The question is which of 11 crystals that contain yttrium reaches a band gap of 1.6 eV, with a tolerance of 0.2 eV. Candidates are calculated individually with r2SCAN in VASP 6.6.1. Geometries come from a prior relaxation with PBE. The candidates and their known mean atomic mass are as follows.

| candidate | structure | mean atomic mass (u) |
|---|---|---|
| LiYGa4 | P-6m2 | 62.5 |
| SmY2ClO4 | P4/mmm | 53.5 |
| YAlO3 | I4/mcm | 32.8 |
| YSc3Al2N6 | Cm | 30.1 |
| YGaO3 | R-3c | 41.3 |
| Y3Al3InSbN8 | Pm | 43.5 |
| Y2Si2O7 | C2/m | 31.5 |
| YCrO3 | Pnma | 37.8 |
| LuYBiSb | R3m | 148.7 |
| LuYAl2O6 | R32 | 41.4 |
| YAlGa4N6 | P3m1 | 39.9 |

The candidates are crystals that contain yttrium. For such crystals that contain yttrium, earlier results link a higher mean atomic mass with a smaller band gap in most cases. The choice relies on this link.

The first candidate is LuYBiSb, with a band gap of 0.0 eV. The result is too low, so the next candidate has a lower mean atomic mass: LiYGa4, at 62.5 u. It gives 0.0 eV. Since the value is below the target, a crystal with a lower mean atomic mass is chosen next. This is YAlGa4N6 (39.9 u), which gives 2.1 eV. Joining the two most recent results by a straight line indicates a mean atomic mass of about 45.3 u. Among those left, Y3Al3InSbN8 (43.5 u) lies nearest and gives 1.7 eV. The result matches the target of 1.6 eV within the tolerance, so this crystal is the one sought.